A target band gap among crystals that contain tellurium

The search covers 9 crystals that contain tellurium. The target is a band gap of 0.33 eV with a tolerance of 0.03 eV, and each candidate is calculated singly with WC in SIESTA 5.4.2. The starting point is the formation energy of each candidate, taken from earlier calculations. The table lists them.

| candidate | structure | formation energy (eV/atom) |
|---|---|---|
| ZnCdTeSe | R3m | -0.4280 |
| ZnSnTeSe | P3m1 | -0.2160 |
| Ga3CuP2Te2 | P-4m2 | -0.2371 |
| Zn3TeS2 | I-4m2 | -0.5901 |
| GeBiSbTe4 | I-4m2 | -0.0136 |
| AsTe2I | Pmma | -0.0914 |
| Pb3TeSeS | P3m1 | -0.5382 |
| Pb3TeSe2 | Immm | -0.5351 |
| AlGaIn2Te3Se | Immm | -0.3102 |

In crystals that contain tellurium, the band gap and the formation energy have mostly varied in opposite directions in earlier results. The search relies on this tendency when choosing candidates. For the first candidate, ZnSnTeSe, the band gap is 0.22 eV. This result is too low. A crystal with a lower formation energy is taken next. This is AlGaIn2Te3Se, with a formation energy of -0.3102 eV/atom, and it gives 0.00 eV. With AlGaIn2Te3Se, the value moved away from the target instead of toward it. The formation energy does not account for everything. The search is continued. Since the result is too low, a candidate with a lower formation energy is chosen. Pb3TeSe2 has a formation energy of -0.5351 eV/atom and gives 0.33 eV. This crystal meets the target of 0.33 eV within the tolerance. Three runs were needed in total.